**Finding the biaxial strain in its plane that gives ZrTiSn2S8 (single layer) a chosen mean nearest-neighbour distance**

The aim is to find the biaxial strain in its plane at which ZrTiSn2S8 (single layer) has a mean nearest-neighbour distance of 2.524 Å, within 0.003 Å. Each run is a MACE-MPA-0 calculation in MACE. The search is limited to the settings -3, -1.5, 0, +1.5 and +3 %, since runs are possible there and nowhere else.

Starting at −3 %, the calculation gives 2.499 Å. The current result is too low, and stretching a crystal usually moves its atoms apart. The search therefore continues with 0 %, which gives 2.524 Å. This is within the tolerance, and the search ends after two runs.